Which of the crystals that contain titanium has the wanted Young's modulus

This search looks among 10 crystals that contain titanium for a Young's modulus of 67.5 GPa, within 1.0 GPa, calculating one candidate at a time with rVV10 in the unnamed plane-wave code.

The table below lists the mean nearest-neighbour distance of each candidate, taken from earlier calculations.

| candidate | mean nearest-neighbour distance (Å) |
|---|---|
| ZrTiSe5S (Pm) | 2.5000 |
| TiSn2Te2S4 (C2/m) | 2.6065 |
| Ti2Te2C (I4/mmm) | 2.4015 |
| Zr3TiTe8 (R-3m) | 2.8787 |
| Zr2TiTe6 (C2/m) | 2.8708 |
| TiSn2Se2S4 (C2/m) | 2.5718 |
| ZrTiSe3S3 (Pm) | 2.4265 |
| TiMo3Se8 (P-6m2) | 2.5749 |
| TiMo3S8 (P-6m2) | 2.4392 |
| TiSeS (P6_3mc) | 2.4830 |

The choice is guided by earlier results for crystals that contain titanium: those with a larger mean nearest-neighbour distance mostly have a lower Young's modulus. The first candidate is Zr3TiTe8, with a Young's modulus of 30.0 GPa. Too low. Next comes Ti2Te2C, whose mean nearest-neighbour distance is smaller at 2.4015 Å, and it gives 66.9 GPa. At 66.9 GPa, Ti2Te2C meets the target. In total, two runs were made.